### A screen of crystals that contain tin by band gap

To find which of 9 crystals that contain tin reached a band gap of 2.81 eV, within 0.10 eV, candidates were calculated singly with PBEsol in GPAW 26.7.0. The structures used here had first been relaxed with PBE.

The known mean atomic mass of the candidates is shown in the following table.

| candidate | structure | mean atomic mass (u) |
|---|---|---|
| Hf2TiSnPb4O12 | Imm2 | 77.22 |
| CeLuSn6 | P4/mmm | 128.42 |
| NiCu5Sn2 | Pmm2 | 76.73 |
| HfSiSn2O8 | C2 | 47.67 |
| GeSnPb2Cl8 | Pm | 74.11 |
| TiSn3O8 | Immm | 44.33 |
| Ti3SnO8 | P3m1 | 32.53 |
| GaIn10Sn | C2 | 111.39 |
| NiCuAgSn | F-43m | 87.20 |

Among crystals that contain tin, a higher mean atomic mass had mostly gone together with a smaller band gap in earlier results. The search made use of this.

The calculation for CeLuSn6, the first candidate, gave 0.00 eV. The result fell short, so a crystal with a lower mean atomic mass came next. GeSnPb2Cl8, at 74.11 u, gave 2.78 eV. The match was close enough to 2.81 eV, and the search among the crystals ended with this one.